Calculations with PBEsol in GPAW were run one candidate at a time to find which of 15 crystals that contain germanium gives a mean nearest-neighbour distance of 2.42 Å within 0.05 Å. The mean atomic mass of each candidate was already known and is listed below.

| candidate | structure | mean atomic mass (u) |
|---|---|---|
| ZrHf2GeO8 | P2/m | 54 |
| TaWGe2 | P4/mmm | 128 |
| Sr2Ge | Pnma | 83 |
| TiSiGe2N4O2 | P1 | 31 |
| ScInGe2O7 | C2 | 38 |
| Y2AgGe2 | P4/mbm | 86 |
| Ge2Sn4Te3Se3 | P3m1 | 103 |
| Si3GeC2 | C2 | 30 |
| CaAgGe | P-62m | 74 |
| VWSi2Ge2 | Amm2 | 73 |
| SiGe3 | P-3m1 | 61 |
| Pd2PtIrSi2Ge2 | Pm | 100 |
| ZrPtGe2 | Pmn2_1 | 108 |
| GeSn3Te4 | Pm-3m | 117 |
| HfGeO4 | P-42_1m | 53 |

The candidates were ordered using a trend found in earlier results for crystals that contain germanium: those with a higher mean atomic mass mostly had a larger mean nearest-neighbour distance.

1. Run one was done for ZrPtGe2 and gave 2.59 Å.
2. Too high. The next candidate, Pd2PtIrSi2Ge2, had a lower mean atomic mass (100 u) and gave 2.44 Å.

The requirement was met, and no further crystals were examined.